We search for the share of Hf replaced by Sc that sets the transverse speed of sound of HfN (rock salt) to 4.563 km/s within 0.100 km/s. Each run uses PBEsol in Quantum ESPRESSO 7.5. Calculations are available only at 0, 25, 50, 75 and 100 %.

We begin with 25 %, which gives 3.945 km/s. This is below the target. We probe a second setting, 0 %, to find the trend. The result is 3.476 km/s. A linear estimate from the last two runs points to about 58 %. We run the closest available setting, 50 %. This yields 4.518 km/s. The result 4.518 km/s at 50 % lies within the tolerance. The search ends after three runs.